ZnPtTeSe (P4/mmm): matching a target volume per atom through the strain along [110] under uniaxial stress

For ZnPtTeSe (P4/mmm), we looked for the strain along [110] under uniaxial stress at which the volume per atom was 19.66 Å³, give or take 0.03 Å³. We ran PBEsol in the unnamed plane-wave code at one setting after another. We restricted ourselves to -2.4, -1.2, 0, +1.2 and +2.4 %, because no calculations could be carried out at any other setting.

Our first run was at -2.4 %. It gave 19.53 Å³.
We were too low at this stage. Since stretching a crystal usually gives it more volume, we moved to 0 %, on the side that should correct this. That run gave 19.81 Å³.
A straight line through the last two runs reached the target at about -1.3 %. The nearest setting available was -1.2 %, which gave 19.67 Å³.
This was within the tolerance, so the search stopped here.